This search looks for the biaxial strain in the (0001) plane that brings the volume per atom of NbSe2 (CdI2 type) to 21.238 Å³ within 0.060 Å³, using CP2K with rev-vdW-DF2. You can choose from -3, -2, -1 and 0 %. Other settings cannot be run.

Running at 0 % first, we obtain 21.951 Å³. The current result is too high. It is known that stretching a crystal usually gives it more volume, so the search continues with −2 %. This gives 21.362 Å³. The last step went the right way but not far enough, so we go further, to −3 %. It gives 21.073 Å³. The search ends without a match. The target 21.238 Å³ lies between the results for −3 % and −2 %, which are neighbouring settings, but neither result is within the tolerance. The closest is −2 %, with 21.362 Å³. A straight line between the two results reaches the target at about −2.4 %.